# Searching films with (100) faces for a chosen ionisation energy

Which of 10 films with (100) faces has an ionisation energy of 1.700 eV, within 0.100 eV? We calculate the ionisation energy with PBEsol in CP2K, one candidate at a time. For the structure relaxation, HSE06 was used, which is not the method behind the values shown here.

We start from the band gap of each candidate, which earlier calculations have already provided:

| candidate | crystal structure | film | band gap (eV) |
|---|---|---|---|
| HfO2(100) | P2_1/c | 10.0 Å | 3.744 |
| SrAlGaSe4(100) | P4/nbm | 11.5 Å | 1.968 |
| TeO2(100) | P2_12_12_1 | 4.3 Å | 3.423 |
| Cd4HgTe4Se(100) | Imm2 | 4.5 Å | 1.970 |
| Zn2GeSnAs4(100) | I-4 | 14.4 Å | 0.471 |
| CdHg2Se2S(100) | Cmc2_1 | 6.4 Å | 1.547 |
| ZnCd4Te4Se(100) | I-4m2 | 4.5 Å | 1.867 |
| Sr3SiO(100) | Pnma | 14.1 Å | 0.267 |
| TaZn2N3(100) | Cmc2_1 | 14.6 Å | 2.238 |
| Ba2Cu2O3(100) | C2/m | 12.9 Å | 1.667 |

Earlier results for films with (100) faces show that those with a larger band gap mostly have a higher ionisation energy. We use this to guide the choice of the next candidate.

First, we calculate Zn2GeSnAs4(100). The result is 4.840 eV. Since the result is above the target, we look for a smaller band gap. Sr3SiO(100), at 0.267 eV, gives 1.633 eV. The search ends here, as this crystal matches what we were looking for.